The biaxial strain in the (11-20) plane is sought at which the mean nearest-neighbour distance of SiC (wurtzite) comes to 1.857 Å, to within 0.001 Å. Runs use Tersoff with LAMMPS 22 Jul 2025. The answer is limited to the computed settings, which are 0, +0.8, +1.6 and +2.4 %.

First run: 0 %, giving 1.853 Å.

The value so far is too low. Since stretching a crystal usually moves its atoms apart, the next run uses +1.6 %, which gives 1.862 Å.

The last two results, joined by a straight line, point to about +0.71 %. At +0.8 %, the nearest setting, the result is 1.857 Å.

This is within the tolerance of the target, and the search ends after three runs.